The target is a volume per atom of 22.64 Å³ for SrO (rock salt), with a tolerance of 0.50 Å³, and the setting to be varied is the share of O replaced by S. The calculations are done with PBEsol in Quantum ESPRESSO 7.5. It should be kept in mind that the runs are restricted to the settings 0, 25, 50, 75 and 100 %.

The search begins at 0 %, where the result is 16.81 Å³.

The search began at one of the two extreme settings, and the value obtained there was too low. This leaves only the settings on a single side as options, and 50 % was run next. It gave 22.30 Å³. This result lies close enough to the target, so no further runs are needed.